# Which of the crystals of space group Pm has the wanted minimum optical phonon frequency

There are 12 crystals of space group Pm to choose from. We look for one with a minimum optical phonon frequency of 73.57 cm⁻¹, within 3.00 cm⁻¹, calculating one candidate at a time with MACE-MPA-0 in MACE. The following table gives the volume per atom of the candidates. The values come from earlier calculations.

```
candidate,volume per atom (Å³)
Fe3Co3AsP2,11.3
PdPt5Si5Ge,14.7
Si4GeSnN8,11.9
PtIr2RuSi4,14.5
Al3Ga3In2N8,12.3
AlGa2BSb4,26.8
Ga7SbAs8,24.6
Ni2PtRuSi4,13.4
Nb2W2Si7Ge,14.2
Mg4CdHgAs4,22.4
NiCu3Ag2Sn2,15.8
Ta3NiSi4,14.5
```

Among crystals of space group Pm, a larger volume per atom has in earlier results mostly gone together with a lower minimum optical phonon frequency. The search draws on this tendency.

The first candidate is Si4GeSnN8. Its minimum optical phonon frequency comes out as 95.21 cm⁻¹.

The value lies above the target. A larger volume per atom is called for, and NiCu3Ag2Sn2, at 15.8 Å³, gives 51.86 cm⁻¹.

The straight line through the previous two results points to a volume per atom of about 13.8 Å³. The nearest candidate left is Nb2W2Si7Ge, whose volume per atom is 14.2 Å³. The result is 125.49 cm⁻¹.

A linear estimate gives a volume per atom of about 15.3 Å³ for the target. Of the candidates left, PdPt5Si5Ge lies closest, at 14.7 Å³. It gives 61.61 cm⁻¹.

The value lies below the target. A smaller volume per atom is called for, and PtIr2RuSi4, at 14.5 Å³, gives 73.12 cm⁻¹.

The tolerance is satisfied. The search ends with this crystal.